Which of 10 crystals that contain palladium has a mean nearest-neighbour distance of 2.623 Å, within 0.010 Å? Candidates are calculated one after another with PBEsol in GPAW.

Known values of mean atomic mass for all candidates are listed below.

| candidate | structure | mean atomic mass (u) |
|---|---|---|
| Pd2SiGe | P2_1 | 78.39 |
| CoPd2PtGe4 | Pm | 94.67 |
| SrPd3Pt2 | Cmmm | 132.84 |
| CeGa6Pd | P4/mmm | 83.11 |
| In7Pd3 | Im-3m | 112.30 |
| InNiPdSn | P3m1 | 99.66 |
| Lu4PdGe8 | Pmm2 | 106.72 |
| PdPt3Si4 | Amm2 | 100.50 |
| HgPdP4 | Pc | 71.82 |
| HfTiZn2Cd2Pd2 | Pmm2 | 99.35 |

For crystals that contain palladium, earlier results show that the mean nearest-neighbour distance is mostly larger where the mean atomic mass is higher. This rule guides which candidate comes next.

1. Starting with In7Pd3 gives 2.764 Å.
2. With the result too high, CoPd2PtGe4 is chosen for its lower mean atomic mass of 94.67 u. It returns 2.419 Å.
3. On a straight line through the previous two results, the target falls at a mean atomic mass of about 105.09 u. Next is Lu4PdGe8 (106.72 u), giving 2.669 Å.
4. A straight line through the last two results puts the target at a mean atomic mass of about 104.50 u. Of the remaining candidates, PdPt3Si4 comes nearest (100.50 u) and gives 2.438 Å.

Search outcome: based on the results so far and the rule that guided the search, the wanted crystal should have a mean atomic mass between 100.50 u and 106.72 u. None of the untried candidates falls in that range. The closest result was that of Lu4PdGe8, at 2.669 Å.